The aim of this experiment is to find the pressure at which NiAgAsBr (R3m) has a volume per atom of 18.9 Å³, with a tolerance of 0.1 Å³. The runs use MACE-MPA-0 in MACE 0.3.16. The possible settings for a run are limited to 0, 1.5, 3, 4.5 and 6 GPa, so the answer has to be found among these values.

A first calculation at 0 GPa returns 20.8 Å³. Because pressure lowers the volume per atom, a result that is too high tells us which side to search next. The protocol takes 1.5 GPa and obtains 20.2 Å³. A linear estimate from the last two points puts the target near 4.7 GPa, so the run is made at 4.5 GPa, the closest setting available, and gives 19.3 Å³. From the last two results a linear estimate of 5.8 GPa follows. The nearest available setting to this is 6 GPa, which gives 18.9 Å³. This value satisfies the tolerance, so the protocol stops at this point.